Using PBE+D4 in VASP, we search for the biaxial strain in the (111) plane at which Ca (fcc) has a volume per atom of 41.733 Å³, to within 0.070 Å³. Calculations are available only at -1, 0, +1 and +2 %.

The calculation at 0 %, the starting point, gives 41.556 Å³. The value so far is too low. Since stretching a crystal usually gives it more volume, the next run used +2 %, which gave 42.472 Å³. Since the results at 0 % and +2 % bracket the target, we run at +1 %, between the two, and obtain 41.883 Å³. Between 0 % and +1 %, two adjacent settings, the result passes through 41.733 Å³ without either run falling within the tolerance. The search thus ends without a match. The nearest result, 41.883 Å³, belongs to +1 %, and interpolation places the target at about +0.5 %.

The following table summarizes all runs in the order in which they were carried out.

| strain (%) | volume per atom (Å³) |
|---|---|
| 0 | 41.556 |
| 2 | 42.472 |
| 1 | 41.883 |